# The change in volume per atom of point defects in crystals that contain nitrogen and the search for a match

We look among 11 point defects in crystals that contain nitrogen for a change in volume per atom of −0.9 %, within 0.1 %. The change in volume per atom is computed for a single candidate at a time, using SevenNet-0 in SevenNet 0.13.0.

For each candidate, the distance to the site's neighbours comes from earlier calculations. They are listed here.

```
candidate	crystal structure	defect	mean distance to neighbours (Å)
ScAlInN3	P-3m1	Hf-doped, cell of 48 atoms	2.22
InAlN2	P3m1	5.56% C	2.11
HfN	NiAs type	S-doped, −3% biaxial strain in the (0001) plane, cell of 36 atoms	2.40
ZrTi2Cr2N5	R3m	Ni-doped, cell of 40 atoms	2.07
ScAl5N6	R3	C-doped, cell of 24 atoms	1.99
Sc4InN5	C2/m	C-doped, cell of 30 atoms	2.29
ScAl2GaN4	Pm	12.5% O, +1.6% biaxial strain in the (001) plane	2.05
Si5GeN8	I-4	Ce-doped, cell of 28 atoms	2.21
Sr3CrN3	P6_3/m	Co-doped, cell of 28 atoms	1.81
Mg3MoN4	Pmn2_1	Ga-doped, cell of 32 atoms	2.00
Sc2AlInN4	C2/m	Zn-doped, cell of 32 atoms	2.29
```

The choice follows a trend seen in earlier results for point defects in crystals that contain nitrogen. In these crystals, the change in volume per atom mostly rises with the distance to the site's neighbours. A larger distance to the site's neighbours usually means a larger change in volume per atom. Hf-doped ScAlInN3 comes first. It gives 0.0 %. The result is above the target. We turn to a crystal with a smaller distance to the site's neighbours: Ce-doped Si5GeN8, at 2.21 Å. Its result is 6.2 %. The rule of thumb fails for Ce-doped Si5GeN8. Its result lies further off. Clearly the distance to the site's neighbours is not the only factor, so the search goes on. To bring the value down, we need a smaller distance to the site's neighbours. Co-doped Sr3CrN3 has 1.81 Å and gives −0.9 %. The result is within the tolerance of the target value. This crystal is the answer.